The task: among 12 crystals of three elements, find one with an effective hole mass of 0.51 mₑ, within 0.06 mₑ. Each candidate is calculated in turn with BEEF-vdW in VASP. Each candidate has a known band gap. These values come from earlier calculations and are listed below.

| candidate | structure | band gap (eV) |
|---|---|---|
| Zn2TeSe | I-42d | 1.0 |
| NaBeBi | P6_3/mmc | 0.7 |
| AlIn4P5 | R3m | 0.8 |
| Sr2PbO4 | I4/mmm | 1.2 |
| LiGaS2 | I-42d | 3.0 |
| Y2Si2Se7 | C2/m | 0.5 |
| HfSiS4 | I4_1/amd | 1.7 |
| ScAuTe2 | R-3m | 0.3 |
| LuGaO3 | cubic perovskite | 3.2 |
| ScAuO2 | R-3m | 1.8 |
| Sr2SiO4 | I4/mmm | 4.2 |
| La2Si2O7 | C2/m | 4.5 |

Among crystals of three elements, a larger band gap mostly goes with a larger effective hole mass. Earlier results show this. We use it to pick the next candidate.

1. The search begins with LuGaO3. It gives 0.83 mₑ.
2. That is too high. So a crystal with a smaller band gap comes next: LiGaS2, whose band gap is 3.0 eV. It gives 0.66 mₑ.
3. The value is above the target. Next is ScAuO2, with a smaller band gap of 1.8 eV. It gives 0.48 mₑ.

This is within the tolerance. It is the crystal we were looking for.